Search for the biaxial strain in the (0001) plane that gives ScAuGe (P6_3mc) a target density

At which biaxial strain in the (0001) plane does ScAuGe (P6_3mc) have a density of 9.50 g/cm³? A deviation of up to 0.02 g/cm³ is accepted. The search uses PET-OMat-S calculations run in UPET. No runs can be made at settings other than -4.5, -3, -1.5 and 0 %.

The first setting is 0 %. It yields 9.16 g/cm³. Status: the value is too low. Known relation: stretching a crystal usually lowers its density. Next setting: −3 %. Result: 9.50 g/cm³. At −3 % the value is 9.50 g/cm³. This is close enough to 9.50 g/cm³. In total, two runs were made.